Search over biaxial strain in the (100) plane for a chosen density of ScAlIn2N4 (Pm)

For ScAlIn2N4 (Pm), the biaxial strain in the (100) plane is varied until the density reaches 5.30 g/cm³ within 0.01 g/cm³. Each run is a PBEsol calculation in VASP. The data set covers 0, +1, +2 and +3 % and no intermediate settings.

A first calculation at 0 % yields 5.37 g/cm³.

It is known that stretching a crystal usually lowers its density. With the current value too high, the next setting is +2 %, and it gives 5.23 g/cm³.

A linear estimate from the previous two runs gives about +1.0 %. Next comes +1 %, the nearest available setting, with 5.30 g/cm³.

This is within the tolerance, so the search ends here.